This section identifies a crystal among 9 point defects in crystals that contain iridium whose defect formation energy equals 2.5 eV within 0.1 eV. Each candidate is calculated in turn with PET-MAD-S 1.6 in UPET. Earlier calculations give the following values of maximum shift of a host atom for the candidates.

```
candidate   crystal structure                                                      defect  max. shift of a host atom (Å)
TiIrO4                   Cmmm                         Ti-on-Ir antisite, cell of 24 atoms                          0.057
Ta2NbIr               Heusler                                Ta vacancy, cell of 31 atoms                          0.103
Ir4SiGe3                   R3                         Si-on-Ge antisite, cell of 32 atoms                          0.061
Al6Cu5Ir                 Pmmm                 Cu vacancy (next to 8 Al), cell of 23 atoms                          0.077
Be2AlGaIr4               R-3m  Ir vacancy (next to 1 Al, 4 Be and 3 Ga), cell of 31 atoms                          0.171
Al2RhIr                P4/mmm                         Al-on-Rh antisite, cell of 32 atoms                          0.073
Ir                        fcc                            C interstitial, cell of 28 atoms                          0.108
LaIr3                    R-3m          Ir-on-La antisite (16-fold site), cell of 36 atoms                          0.490
IrRu                       Cm           Ir-on-Ru antisite (site 4 of 5), cell of 30 atoms                          0.014
```

For point defects in crystals that contain iridium, a larger maximum shift of a host atom mostly goes with a higher defect formation energy in earlier results. We use this trend to choose the next candidate.

For the Ir-on-Ru antisite in IrRu, the first candidate, the calculation gives 0.0 eV. A larger maximum shift of a host atom should raise the result, so we calculate the C interstitial in Ir, with 0.108 Å, and find 2.5 eV. With this result inside the tolerance, the search identifies this crystal and concludes after two runs.